Screening crystals that contain calcium for a target maximum zone-centre phonon frequency without LO shift

Goal: a maximum zone-centre phonon frequency without LO shift of 221.31 cm⁻¹, within 20.00 cm⁻¹, among 13 crystals that contain calcium. One candidate per run, calculated with MACE-MPA-0 in MACE. The table lists the bulk modulus for each candidate, taken from earlier calculations.

```
candidate    structure  bulk modulus (GPa)
CaZnTeSe          P3m1                  35
CaLu2ZrCu4        R-3m                  67
SrCaCu2O4       P4/mmm                 113
Ca3SnSe4          Pmmm                  46
SrCaRu2O6         Amm2                 151
CaZr2Pb2        P4/nmm                  52
Ca2SiGeO6        Fm-3m                 179
Ba2CaTi3O9        Cmm2                  80
CaLiZn2          F-43m                  38
SrCaNb2O6        Fm-3m                 182
BaSrCa2Sb2O       I4mm                  43
SrCaPt3O8          R3m                 112
CaPbSb4O12       P-31m                  93
```

In earlier results on crystals that contain calcium, bulk moduli and maximum zone-centre phonon frequencies without LO shift mostly rise together, a higher bulk modulus going with a higher maximum zone-centre phonon frequency without LO shift. The search relies on this.

First, Ba2CaTi3O9 is calculated. Its maximum zone-centre phonon frequency without LO shift is 765.09 cm⁻¹. Next, with a lower bulk modulus: CaZnTeSe (35 GPa), giving 218.31 cm⁻¹. With this crystal the target 221.31 cm⁻¹ is met, and the search ends after two runs.